Calculations with PBEsol in GPAW were used to find the biaxial strain in its plane at which BiCl3 (single layer) has a mean nearest-neighbour distance of 2.712 Å, within 0.001 Å. No setting other than -2.4, -1.2, 0, +1.2 and +2.4 % is accessible to the calculations.

The initial run at 0 % resulted in 2.719 Å.

So far the result is too high. It is known that stretching a crystal usually moves its atoms apart. The search therefore moves to −2.4 %. There the value is 2.712 Å. This lies within the tolerance of the target value. No further runs are needed.